The aim here is to find the strain along [111] under uniaxial stress at which Li2O (antifluorite) has a volume per atom of 8.43 Å³, give or take 0.01 Å³. Each run uses PBEsol in SIESTA. The available settings are limited to 0, +1.5, +3 and +4.5 %.

The first run, at 0 %, gives 8.30 Å³.

+1.5 % comes next, because the value is too low and stretching a crystal usually gives it more volume. This run gives 8.36 Å³.

Drawing a straight line through the last two results puts the target near +3.3 %. We run the nearest available setting, +3 %, and get 8.43 Å³.

So the answer is +3 %, with a result of 8.43 Å³. It took three runs to get there.